Finding the share of Pt replaced by Zn at which the density of states near the Fermi level of TaPt3 (Pmmn) is 0.495 states/eV per atom, within 0.006 states/eV per atom, took several PBEsol calculations in CP2K 2026.2, which I describe below. Before these calculations, the structures were relaxed with r2SCAN. I should add that I can only run the calculations at 0, 4.17, 8.33 and 16.67 % and at nothing in between.

At 16.67 %, the first calculation came out at 0.444 states/eV per atom.

With the first run at the very end of the range and its value too low, there was just one direction left to go. 4.17 % came next and gave 0.498 states/eV per atom. Since this lies within the tolerance, the search was complete after two runs.